I have 13 crystals that contain silver to choose from and want one with a Fermi velocity of 9.826 ×10⁵ m/s, within 0.300 ×10⁵ m/s. The Fermi velocity is calculated with PBEsol in VASP 6.6.1, candidate by candidate. The table shows the mean nearest-neighbour distance of the candidates, taken from earlier calculations.

```
candidate   structure  mean nearest-neighbour distance (Å)
Al2CuAg          Pmm2                                2.647
AlCoAg2          P3m1                                2.564
CdAg2Sn         F-43m                                2.955
AgHg        CsCl type                                2.904
CuAgSn2         P-3m1                                2.670
AlAg         I4_1/amd                                2.813
Ag3Bi      Cu3Au type                                3.030
GaAgSn           I4mm                                2.885
MnAgPtSn        F-43m                                2.783
AgW2           I4/mmm                                2.667
Cu2AgIr          Pmm2                                2.607
Co2CuAg         P-6m2                                2.521
MgZnAgSn        F-43m                                2.925
```

Among crystals that contain silver, a larger mean nearest-neighbour distance mostly goes with a higher Fermi velocity, as earlier results show. This tells me which candidate to try.

I begin the search with Cu2AgIr and obtain a Fermi velocity of 3.681 ×10⁵ m/s. Since the value is too low, I choose a crystal with a larger mean nearest-neighbour distance, namely MgZnAgSn at 2.925 Å. Its result is 10.425 ×10⁵ m/s. The linear estimate from the last two results is a mean nearest-neighbour distance of about 2.897 Å. Among the remaining crystals, AgHg with 2.904 Å is nearest, and its result is 12.926 ×10⁵ m/s. I expected AgHg to come closer, but its result moved away from the target. The mean nearest-neighbour distance is clearly not all that counts, so I continue. To bring the value down, I go to a crystal with a smaller mean nearest-neighbour distance: MnAgPtSn (2.783 Å). It gives 6.263 ×10⁵ m/s. Fitting a straight line through the two latest results, I estimate a mean nearest-neighbour distance of about 2.848 Å. No remaining crystal is closer than AlAg, with 2.813 Å, which gives 10.082 ×10⁵ m/s. This candidate is the one I wanted, found after five runs.